The aim here is to identify, among 8 crystals that contain tin, a crystal whose elastic constant C13 equals 20.09 GPa within 4.00 GPa. Candidates are calculated one after another with r2SCAN in the unnamed code. Earlier calculations provide the volume per atom for every candidate, as given in the following table.

```json
[
  {"candidate": "SnO2 (I4_1/amd)", "volume per atom (Å³)": 13.60},
  {"candidate": "Ni2CuSn3 (R-3c)", "volume per atom (Å³)": 17.44},
  {"candidate": "SiSn5 (P-3m1)", "volume per atom (Å³)": 32.60},
  {"candidate": "SiSn (NiAs type)", "volume per atom (Å³)": 22.50},
  {"candidate": "AgPdSnSb (P3m1)", "volume per atom (Å³)": 22.09},
  {"candidate": "SiSn4 (R-3m)", "volume per atom (Å³)": 32.05},
  {"candidate": "Sn2SeS3 (R-3m)", "volume per atom (Å³)": 24.56},
  {"candidate": "SnO2 (rutile)", "volume per atom (Å³)": 12.09}
]
```

The choice is guided by a trend in earlier results for crystals that contain tin: those with a larger volume per atom mostly show a lower elastic constant C13. The search begins with AgPdSnSb, whose elastic constant C13 is calculated to be 51.10 GPa. The result lies above the target. A candidate with a larger volume per atom is therefore selected, namely Sn2SeS3, at 24.56 Å³, and its calculation yields 20.46 GPa. With this value, the crystal meets the target of 20.09 GPa and the search is complete after two runs.